At what share of Br replaced by Cl does Zn2CdHgP2Br2 (Pmm2) reach a lattice parameter c of 5.73 Å, to within 0.02 Å? Calculations with PBEsol in GPAW 26.7.0 can settle this. The choice is limited to 0, 25, 50, 75 and 100 %, so any answer has to be one of those.

Starting at 75 %, the run gives 5.57 Å.

Too low, but a single run doesn't show the trend. A second run at 50 % gives 5.66 Å.

Drawing a straight line through the last two points puts the target near 31 %. The closest setting I can use is 25 %, and it gives 5.73 Å.

That meets the target within the tolerance, and the search ends here.